**The density of states near the Fermi level of crystals of the WC type: finding a match to a target**

Among 11 crystals of the WC type, one with a density of states near the Fermi level of 0.4 states/eV per atom, within 0.1 states/eV per atom, is sought. Candidates are calculated one at a time with PBE in CP2K 2026.2. These calculations use structures previously relaxed with PBEsol.

The candidates and their known mean atomic mass are as follows:

| candidate | mean atomic mass (u) |
|---|---|
| ZrHf | 134.9 |
| TiRu | 74.5 |
| WP | 107.4 |
| MgCo | 41.6 |
| TiAl | 37.4 |
| ZnCo | 62.2 |
| CdAg | 110.1 |
| CdCo | 85.7 |
| RuMo | 98.5 |
| VMn | 52.9 |
| TiRh | 75.4 |

Among crystals of the WC type, a higher mean atomic mass mostly goes with lower values of density of states near the Fermi level, according to earlier results. The search uses this.

First comes ZnCo, which gives 1.0 states/eV per atom. This is more than the target, which points toward a higher mean atomic mass. CdAg, with 110.1 u, gives 0.3 states/eV per atom. The search therefore ends here with the crystal sought.